The task is to find which of 14 crystals of space group R3 has a mean nearest-neighbour distance of 2.326 Å, give or take 0.030 Å. Each candidate is calculated in turn with PBE, using VASP 6.6.1. The mean atomic mass of every candidate is already known and is listed in the table below.

```json
[
  {"candidate": "CsInPb2F6", "mean atomic mass (u)": 78},
  {"candidate": "CoNi2WO6", "mean atomic mass (u)": 46},
  {"candidate": "Sc2FeCoO6", "mean atomic mass (u)": 30},
  {"candidate": "Al4NiPt3", "mean atomic mass (u)": 94},
  {"candidate": "Li4TaNb3O12", "mean atomic mass (u)": 34},
  {"candidate": "Fe4TeS7", "mean atomic mass (u)": 48},
  {"candidate": "AgAu3Sn4", "mean atomic mass (u)": 147},
  {"candidate": "Sc2GaInSe6", "mean atomic mass (u)": 75},
  {"candidate": "ScIn3O6", "mean atomic mass (u)": 49},
  {"candidate": "NiIr3Si4", "mean atomic mass (u)": 93},
  {"candidate": "LaGaB2O6", "mean atomic mass (u)": 33},
  {"candidate": "MnSnTe3", "mean atomic mass (u)": 111},
  {"candidate": "LiGaSn2O6", "mean atomic mass (u)": 41},
  {"candidate": "Co3IrSi4", "mean atomic mass (u)": 60}
]
```

In earlier results for crystals of space group R3, the mean atomic mass and the mean nearest-neighbour distance have mostly risen together, so that a higher mean atomic mass meant a larger mean nearest-neighbour distance. The search follows this trend.

First in line is MnSnTe3, with a result of 2.784 Å. The result is above the target. Turning to a crystal with a lower mean atomic mass, we pick Sc2GaInSe6 (75 u) and get 2.662 Å. The last result lies above the target, which calls for a lower mean atomic mass. The candidate CoNi2WO6, at 46 u, yields 1.963 Å. A straight line through the last two results puts the target at a mean atomic mass of about 61 u. Of the candidates left, Co3IrSi4 comes nearest (60 u), and it gives 2.345 Å. With this, the target of 2.326 Å is met within the tolerance, and the search among the crystals is over.